Number of layers and the band gap of HfSeS (P3m1)

Problem: determine the number of layers that gives HfSeS (P3m1) a band gap of 0.598 eV ± 0.009 eV. Method: PBE, as run in Quantum ESPRESSO. The structures used here come from an earlier relaxation with PBE+D3(BJ). For this question, the available settings are 1, 2, 3 and 4 layers only.

The search starts at 1 layer. The result there is 0.782 eV. An extreme setting was used first, and the value it produced is above the target. Because no setting lies further out, the search proceeds inward to 3 layers, which gives 0.640 eV. The direction was right, but the value is still short of the target. A run further along, at 4 layers, gives 0.596 eV. The target is reached at 4 layers, with 0.596 eV, after three runs in total.